# Biaxial strain in the (001) plane required for a given mean nearest-neighbour distance of TaCu3Se2S2 (Cmm2)

For TaCu3Se2S2 (Cmm2), the biaxial strain in the (001) plane was sought at which the mean nearest-neighbour distance equals 2.347 Å to within 0.001 Å, using UPET 0.3.1 with PET-MAD-S 1.6. Only the settings -1, 0, +1 and +2 % can be used for the runs.

Starting at 0 % gave 2.350 Å.

It is known that stretching a crystal usually moves its atoms apart. Because the current value is too high, -1 % was chosen next, and it yielded 2.347 Å. The target of 2.347 Å is thereby met within the tolerance, and the search was stopped.